For SiPbC2 (P3m1), the biaxial strain in the (0001) plane that brings the band gap to 0.369 eV within 0.010 eV was sought through calculations with PBE in GPAW. Only the values -3, -2, -1 and 0 % can be sampled in the calculations.

At 0 %, the first calculation yielded 0.660 eV.

Since the first run, at the outermost setting, gave too high a value, only one direction was left open. Accordingly, -1 % was examined next, and 0.588 eV was obtained.

The direction proved correct but the step too small, and a further run at -2 % gave 0.490 eV.

A linear estimate from the last two runs places the target near -3.2 %. The run was made at -3 %, the closest setting available, and gave 0.367 eV.

With this, the target was reached to within the tolerance after four runs in total.